Calculations with PBE in GPAW, one candidate at a time, are used to find which of 10 films that contain aluminium has an electron affinity of 3.97 eV, allowing 0.04 eV. What earlier calculations tell us about the band gap of the candidates is summarised in this table.

```
candidate,crystal structure,film,band gap (eV)
AlSb(110),zinc blende,19.8 Å,0.701
Al4SiO8(001),C2/m,22.3 Å,2.609
LiAlS2(11-20),R3m,7.6 Å,2.595
Al2GaAsP2(010),Imm2,5.9 Å,0.344
Al2TeC(11-20),R3m,11.0 Å,0.621
Al2InAs2P(100),Imm2,6.1 Å,0.450
Al2Rh4S9(0001),–,"8 Å, Al at the surface",0.828
AlCuH4(100),Cmmm,5.9 Å,0.625
AlP(10-10),wurtzite,13.5 Å,1.760
Al2InSb3(11-20),P3m1,9.0 Å,0.848
```

In earlier calculations on films that contain aluminium, a larger band gap has mostly been accompanied by a smaller electron affinity, which gives the search a sensible direction.

The calculation begins with Al2Rh4S9(0001) and returns 5.27 eV. That is too high, so the next candidate should have a larger band gap: Al4SiO8(001), with 2.609 eV. It gives 3.90 eV. On a linear estimate from the last two results, the target lies at a band gap near 2.518 eV. LiAlS2(11-20), with 2.595 eV, is the closest of the remaining crystals and gives 3.51 eV. Contrary to the rule of thumb, LiAlS2(11-20) lands further from the target, a reminder that the band gap does not tell the whole story. The search continues from here. Since the value is below the target, the search moves to a crystal with a smaller band gap, namely AlP(10-10) (1.760 eV), which gives 3.92 eV. That is too low, so the next candidate should have a smaller band gap: Al2InSb3(11-20), with 0.848 eV. It gives 3.94 eV. This result is close enough to the target of 3.97 eV, which makes this crystal the one sought.